The task is to find which of 10 crystals that contain molybdenum has a minimum direct gap of 0.915 eV, within 0.010 eV. The minimum direct gap is computed with LDA in Quantum ESPRESSO, one candidate at a time. Before these calculations, all structures had been relaxed with r2SCAN+D3(BJ).

Each candidate's mean atomic mass is known beforehand and appears in the table below.

| candidate | mean atomic mass (u) |
|---|---|
| Mo2SeS3 (C2/m) | 61 |
| WMoSe2S2 (P3m1) | 84 |
| Mo4Se3S5 (Cm) | 65 |
| Mo4Se7S (Cm) | 81 |
| WMoSe2S2 (Cm) | 84 |
| MoSeS (C2/m) | 69 |
| MoSe2 (P6_3/mmc) | 85 |
| Mo2TeSe3 (Imm2) | 93 |
| Mo2Se3S (Imm2) | 77 |
| MoS2 (P6_3/mmc) | 53 |

Among crystals that contain molybdenum, a higher mean atomic mass has mostly gone with a smaller minimum direct gap in earlier results, and this guides which candidate to try next. We start with WMoSe2S2 (Cm). It gives 1.427 eV. Too high. We move to a crystal with a higher mean atomic mass, namely Mo2TeSe3 (93 u), which gives 0.909 eV. This crystal meets the target of 0.915 eV within the tolerance, so it is the one we were looking for, found after two runs.